**Target elastic constant C33 within a set of crystals that contain aluminium**

This section searches 17 crystals that contain aluminium for one with an elastic constant C33 of 318.2 GPa within 10.0 GPa. Each candidate's elastic constant C33 is calculated in turn with MACE-MPA-0, using MACE 0.3.16. The candidates and their volume per atom, as obtained in earlier calculations, are tabulated below.

| candidate | structure | volume per atom (Å³) |
|---|---|---|
| AlWN2 | P3m1 | 11.1 |
| AlGaBP3 | P3m1 | 17.7 |
| Y2AlInO6 | R3 | 12.7 |
| Al2GaPt2 | P3m1 | 16.3 |
| GaAlAs2 | P3m1 | 23.6 |
| AlRhRu | P3m1 | 14.1 |
| TiAlCoAg | P4mm | 14.6 |
| AlInP2 | P-4m2 | 23.5 |
| TiAlRuBiO6 | R3 | 11.5 |
| Zn4AlInO7 | P6_3/mmc | 12.0 |
| Al3GaInN5 | R3m | 11.8 |
| Y2AlInN4 | P-4m2 | 15.0 |
| AlCu2Ir | P4/mmm | 13.0 |
| Sc3Al2N5 | I4/mmm | 10.5 |
| LuScAl2O6 | R3 | 10.6 |
| Al2CoCu | P3m1 | 13.4 |
| Al2GaBN4 | P3m1 | 9.7 |

Previous results show a tendency, within crystals that contain aluminium, for a larger volume per atom to go with a lower elastic constant C33. This informs the order in which candidates are examined.

1. Starting with GaAlAs2 gives an elastic constant C33 of 149.0 GPa.
2. This is too low, so a crystal with a smaller volume per atom comes next: Al2GaPt2, whose volume per atom is 16.3 Å³. It gives 259.6 GPa.
3. Drawing a straight line through the two latest results gives a volume per atom of about 12.4 Å³. Y2AlInO6, with 12.7 Å³, is the nearest of those remaining and gives 231.7 GPa.
4. Y2AlInO6 does not follow the expected trend: its result is further from the target. The volume per atom alone is therefore not a reliable guide, and the search carries on. Since the result is below the target, Al2GaBN4 is chosen next for its smaller volume per atom of 9.7 Å³. Its result is 450.0 GPa.
5. Linear estimate from the last two results: volume per atom about 11.5 Å³. Closest remaining candidate: TiAlRuBiO6, at 11.5 Å³. Result: 194.2 GPa.
6. A straight line through the two most recent results gives an estimated volume per atom of 10.6 Å³ for the target. LuScAl2O6, whose volume per atom of 10.6 Å³ is the nearest available, gives 320.3 GPa.

This crystal is therefore the one being looked for.